**Which biaxial strain in the (001) plane gives W3MoTe2S6 (Pm) the volume per atom I want**

Goal: a volume per atom of 19.909 Å³ for W3MoTe2S6 (Pm), within 0.050 Å³, by adjusting the biaxial strain in the (001) plane. Calculations: r2SCAN+D3(BJ), VASP. Runs are possible at -0.75, 0, +0.75 and +1.5 % and at no other settings.

I began with -0.75 % and got 19.766 Å³.

The result so far is too low. Since stretching a crystal usually gives it more volume, I moved to +0.75 %, which gives 20.230 Å³.

A straight line through the last two runs reaches the target at about -0.29 %. The nearest setting available is 0 %, which gives 19.994 Å³.

I stopped here without a setting that works. The neighbours -0.75 % and 0 % give results on either side of 19.909 Å³, and neither falls within the tolerance. 0 % comes closest with 19.994 Å³. Interpolating linearly between them gives about -0.28 %.